A crystal among crystals that contain boron with the target net spin moment per atom

Here is how I searched 11 crystals that contain boron for a net spin moment per atom of 1.994 μB, to within 0.080 μB. Each candidate was calculated separately with PBE+U in VASP. Earlier calculations give the volume per atom for each candidate, as follows:

| candidate | structure | volume per atom (Å³) |
|---|---|---|
| SrVB3O7 | Cmme | 9.53 |
| MgNiB3O7 | Cmme | 8.52 |
| GdNi4B | P6/mmm | 12.56 |
| GdFe12B6 | R-3m | 10.32 |
| Co2BO3F | Pnma | 10.29 |
| Gd2Ir5B4 | Pbam | 13.50 |
| CaVB3O7 | Cmme | 9.19 |
| EuRe4B4 | P4_2/n | 13.20 |
| Gd3WSiB6 | Cmcm | 13.01 |
| Gd3AuB4 | Immm | 16.98 |
| Gd4Fe3B6 | R-3m | 14.09 |

The choice was guided by earlier results on crystals that contain boron: those with a larger volume per atom mostly also have a larger net spin moment per atom.

1. For GdFe12B6, my first calculation, I got 0.639 μB.
2. That was too low. I tried Gd4Fe3B6 next, with a volume per atom of 14.09 Å³, which is larger, and found 1.987 μB.

That makes this the crystal I was after, matching 1.994 μB closely enough.